At which strain along [0001] under uniaxial stress does the volume per atom of RbAsF6 (R-3) come to 17.87 Å³, within 0.01 Å³? This is answered with PBE in VASP. The calculations cover only the settings -2.4, -1.6, -0.8 and 0 %.

The search starts at 0 %. This gives 18.00 Å³. The next run uses −0.8 % and gives 17.94 Å³. This choice follows from the last result, which was too high, and from the fact that stretching a crystal usually gives it more volume. A straight line through the last two points crosses the target at about −1.73 %. The run at −1.6 %, the nearest setting, gives 17.87 Å³. That is within the tolerance, so no further run is needed.